We want to find the strain along [010] under uniaxial stress at which Nb2IrRuO8 (Cmmm) has a volume per atom of 11.596 Å³, to within 0.020 Å³. The calculations are done with PBE in VASP. No settings other than -3, -1.5, 0, +1.5 and +3 % can be used for a run.

At 0 %, the first calculation gives 11.471 Å³.

Known from physics: stretching a crystal usually gives it more volume. With the current value too low, the search moves to +1.5 % and obtains 11.590 Å³. With this, the target of 11.596 Å³ is met within the tolerance, and the search stops.